The shear modulus of crystals that contain phosphorus and the search for a set value

Which of 9 crystals that contain phosphorus has a shear modulus of 29 GPa, within 4 GPa? We calculate the shear modulus with PET-OMat-S in UPET 0.3.1, one candidate at a time. Each candidate's formation energy has been calculated before. The values are listed below.

\begin{tabular}{lr}
\hline
candidate & formation energy (eV/atom) \\
\hline
InTlPt10AsP (Pmm2) & -0.2899 \\
Al8As5P3 (Pm) & -0.5280 \\
Zn2SiGeP4 (I-4) & -0.2781 \\
In2AsP (R-3m) & -0.0080 \\
Ba2Pd4Ge3P (P4mm) & -0.6555 \\
PtP2 (Pa-3) & -0.7014 \\
Ta2WMoP4 (P3m1) & -0.7212 \\
Ca3Ag3AsP2 (P3) & -0.7674 \\
In5SbP4 (I-4m2) & -0.1808 \\
\hline
\end{tabular}

We use a trend from earlier results. In crystals that contain phosphorus, the shear modulus is mostly lower when the formation energy is higher.

The first candidate is InTlPt10AsP. Its shear modulus comes out at 51 GPa. Since the result is too high, we choose a crystal with a higher formation energy. This is In5SbP4, at -0.1808 eV/atom. Its result is 26 GPa. So this is the crystal we were looking for.